Using PET-OMat-S+D3(BJ) in UPET, I searched for the strain along [0001] under uniaxial stress at which ZnSnO3 (R-3) has a uniaxial stress of -0.7 GPa, with a tolerance of 0.2 GPa. For this part of the report, the only settings that could be modelled were -1, -0.5, +0.5 and +1 %.

The search began with a run at +1 %, giving 1.6 GPa. It is known that more stretching needs more tensile stress. As the result up to this point was too high, this pointed towards -0.5 %, which gave -0.7 GPa. This is close enough to -0.7 GPa to meet the tolerance, and so the search ended.